## Which of the crystals that contain oxygen has the minimum direct gap we need

To find a crystal with a minimum direct gap of 2.4 eV (within 0.1 eV) among 10 crystals that contain oxygen, I ran RPBE calculations in SIESTA 5.4.2, one candidate after another. I should mention that the crystal structures were relaxed beforehand with PBEsol, not with the method used here.

The table below lists each candidate together with its mean atomic mass, known beforehand.

```
candidate,structure,mean atomic mass (u)
AlInCu2O4,P-3m1,41.61
Si4GeSnO12,C2,27.54
Ca2Ta2O7,Fd-3m,50.37
Y2O3,P-3m1,45.16
Zn4Cd3SnO8,Cm,52.84
MgZnGeSnO6,R3,37.70
AlGaO3,R3c,28.94
HfTiO4,P2_1/c,48.39
CdSi2GeO7,C2,32.11
ScAl2GaO6,Cm,26.46
```

I chose candidates with one trend in mind: in earlier results for crystals that contain oxygen, those with a higher mean atomic mass tend to have a smaller minimum direct gap.

First up was Zn4Cd3SnO8, at 1.4 eV.

Being below the target, this pointed towards a lower mean atomic mass, so I took Y2O3 next, with a mean atomic mass of 45.16 u, and got 4.8 eV.

Going by a straight line through the last two results, the target should lie at a mean atomic mass near 50.58 u. I chose Ca2Ta2O7 (50.37 u), the closest of those not yet tried, and got 2.3 eV.

This crystal fits the target, so no further candidates needed checking.